The task is to find, among 9 crystals that contain antimony, a crystal with a minimum optical phonon frequency of 93.4 cm⁻¹, within 2.0 cm⁻¹. Candidates are calculated one after another with r2SCAN in VASP.

The following table gives the volume per atom of the candidates, as obtained in earlier calculations.

```json
[
  {"candidate": "Al5GaSb6", "structure": "P-4m2", "volume per atom (Å³)": 29.44},
  {"candidate": "InAlSb2", "structure": "P3m1", "volume per atom (Å³)": 32.25},
  {"candidate": "AlGaSbP", "structure": "R3m", "volume per atom (Å³)": 24.46},
  {"candidate": "Al4SbAs2P", "structure": "Pmm2", "volume per atom (Å³)": 23.72},
  {"candidate": "Zr3Ni3Sb4", "structure": "I-43d", "volume per atom (Å³)": 18.80},
  {"candidate": "CdSb2", "structure": "Pna2_1", "volume per atom (Å³)": 36.01},
  {"candidate": "CaLiSb", "structure": "P4/nmm", "volume per atom (Å³)": 25.17},
  {"candidate": "YPtSb", "structure": "half-Heusler", "volume per atom (Å³)": 23.80},
  {"candidate": "Al3GaSb2As2", "structure": "Pm", "volume per atom (Å³)": 26.04}
]
```

Among crystals that contain antimony, a larger volume per atom has mostly been found together with a lower minimum optical phonon frequency in earlier results. The search makes use of this.

The search opens with Al4SbAs2P. Its minimum optical phonon frequency is 75.3 cm⁻¹.

Too low. We move to a smaller volume per atom and take Zr3Ni3Sb4, whose volume per atom is 18.80 Å³. The result is 93.6 cm⁻¹.

This agrees with the target of 93.4 cm⁻¹ within the tolerance, which identifies the crystal sought after two runs.